The task is to find, among 13 crystals that contain cadmium, a crystal whose band gap is 0.92 eV to within 0.04 eV. Candidates are computed one by one with AM05 in SIESTA 5.4.2. Before these calculations, the structures were relaxed using r2SCAN, which is not the method used for the values here. We already have the mean atomic mass for all candidates. These values are listed here.

```
candidate       structure  mean atomic mass (u)
Zr4Ti4CdAg3          I4mm                 82.70
CdCu2GeTe4             P1                102.82
Cd5SeS4                Cm                 76.93
ZnCd2Hg3Te3Se3         Cm                125.97
CdPt3O6              Cmmm                 79.36
ZnCdW2Se8              P2                 98.10
Zn2Cd3Se2S3           R3m                 72.21
Sr2Mg3CdBi2Sb2         Cm                102.20
Ba2CdGe2O7        P-42_1m                 53.69
CdPbTeS               R3m                119.82
Al2Cd3SnO8             Cm                 45.56
Cd4TeS3              R-3m                 84.18
Sr2MgCd3Bi2Sb2         Cm                119.83
```

For crystals that contain cadmium, previous results suggest that the band gap is mostly smaller where the mean atomic mass is higher. The choice is guided by this.

1. We start with CdPbTeS, whose band gap comes out as 0.25 eV.
2. Too low. The next candidate, ZnCdW2Se8, has a lower mean atomic mass (98.10 u) and gives 0.00 eV.
3. Contrary to the rule of thumb, ZnCdW2Se8 takes us further from the target. The mean atomic mass is clearly not the only factor, and the search goes on. To bring the value up, we pick Zn2Cd3Se2S3, whose mean atomic mass of 72.21 u is lower. This yields 0.89 eV.

So this crystal is the answer, matching 0.92 eV closely enough.